Which of 10 crystals that contain bismuth has a density of 8.625 g/cm³, within 0.200 g/cm³? To find out, the density is calculated with PBE in VASP 6.6.1 for one candidate at a time. Already available for all candidates is the mean atomic mass, listed in the following table.

| candidate | mean atomic mass (u) |
|---|---|
| Ba6Bi2PN (P-6m2) | 128.7 |
| Bi3Sb (Cm) | 187.2 |
| RbBiS2 (R-3m) | 89.6 |
| Mg14AlBi (P-6m2) | 36.0 |
| Cs3BiSbCl9 (P3m1) | 74.9 |
| NiCuSnBi (Pmm2) | 112.5 |
| Bi3SbPClO4 (Cm) | 87.9 |
| GaBBi2 (P3m1) | 124.6 |
| Cs2InBiCl6 (Fm-3m) | 80.2 |
| BiSbTe3 (Cc) | 142.7 |

Previous results for crystals that contain bismuth indicate that a higher mean atomic mass mostly comes with a higher density. Candidates are chosen with this in mind.

The first candidate is Cs3BiSbCl9, whose density comes out at 3.408 g/cm³.

Below the target as it is, this result calls for a crystal with a higher mean atomic mass. The choice falls on Bi3Sb, with 187.2 u, which gives 8.715 g/cm³.

The crystal sought is therefore this one, found within the tolerance of the target after two runs.